Search for a target density among crystals that contain gallium

Calculations with PBEsol in Quantum ESPRESSO 7.5 are used to identify, among 10 crystals that contain gallium, a crystal with a density of 5.8 g/cm³, within 0.2 g/cm³. Candidates are taken one at a time.

The candidates and their known mean atomic mass are listed below.

```
candidate,structure,mean atomic mass (u)
LiGaPb2O6,P-31m,58.71
GaSnPbH,P3m1,99.16
La3GaN4,Pm-3m,67.81
Mg2Sc2GaInC4,I-42m,37.11
ScGaP2O8,P-4,25.38
AlGa2In2N5,R-3m,46.61
Y2GaInO6,P-6m2,45.83
ZrGaAu,half-Heusler,119.31
Sc3GaN4,C2/m,32.58
TiAl2GaO6,R3,26.75
```

Among crystals that contain gallium, earlier calculations indicate that those with a higher mean atomic mass generally also have a higher density, and the selection was made on this basis.

The first calculation, for La3GaN4, yields a density of 6.8 g/cm³.

This result is too high, so a crystal with a lower mean atomic mass is taken next: LiGaPb2O6, with 58.71 u. It gives 8.3 g/cm³.

The calculation for LiGaPb2O6 moved the result away from the target, in contradiction to the rule of thumb. The mean atomic mass alone does not decide the outcome, and further candidates are calculated. To lower the result, a candidate with a lower mean atomic mass is selected: ScGaP2O8 (25.38 u), giving 2.5 g/cm³.

By a straight line through the last two points, the target corresponds to a mean atomic mass of about 44.34 u. Y2GaInO6, with 45.83 u, is the closest of the remaining crystals and gives 5.8 g/cm³.

As the result lies within the tolerance, the search ended with this crystal.